# Finding the biaxial strain in the (001) plane that gives MgZnO2 (P4/mmm) a chosen minimum direct gap

The minimum direct gap of MgZnO2 (P4/mmm) should come to 2.51 eV, within 0.03 eV. The question is which biaxial strain in the (001) plane achieves this. Runs with PBEsol in VASP 6.6.1 are used to find out. The search is limited to -3, -1.5, 0, +1.5 and +3 %. Runs cannot be made at any other setting.

A first calculation at 0 % gives 2.82 eV.

The value is too high. With only one run, the right direction is unclear. The second run, at +1.5 %, gives 2.66 eV.

A linear estimate from the last two runs points to about +2.9 %. The closest setting that can be used is +3 %. The result there is 2.51 eV.

The target is met. The search ends here, after three runs.